Setting the pressure to match a wanted minimum direct gap for NaIn2AgS4 (C2/m)

This search looks for the pressure that brings the minimum direct gap of NaIn2AgS4 (C2/m) to 1.05 eV within 0.01 eV, using GPAW with PBEsol. Calculations are possible at 0, 1, 2 and 3 GPa, and at no other settings.

At 0 GPa, the first calculation comes out at 0.98 eV. With the first run at the end of the range already too low, every remaining candidate lies on one side. The workflow picks 1 GPa and obtains 1.01 eV. Drawing a straight line through the last two points puts the target near 2.3 GPa. We run at 2 GPa, the closest setting we can use, and get 1.05 eV. That is close enough to 1.05 eV, and the search ends after three runs.